# Using the thickness of a film with (010) faces to reach a given work function for TiVSi4 (Amm2)

We look for the thickness of a film with (010) faces that brings the work function of TiVSi4 (Amm2) to 4.506 eV, with a tolerance of 0.002 eV, using PBE calculations in GPAW. The set of available settings is limited to 3.5, 5.2, 7 and 8.7 Å.

At 8.7 Å, the first calculation gives 4.434 eV.

At the extreme setting the value is too low. With no setting further out to try, the search has to continue on the opposite side, and 7 Å is the next candidate. Its result is 4.499 eV.

Not far enough yet, so the next run goes further, to 5.2 Å. The result is 4.505 eV.

This result is close enough to the target, so no further runs are needed.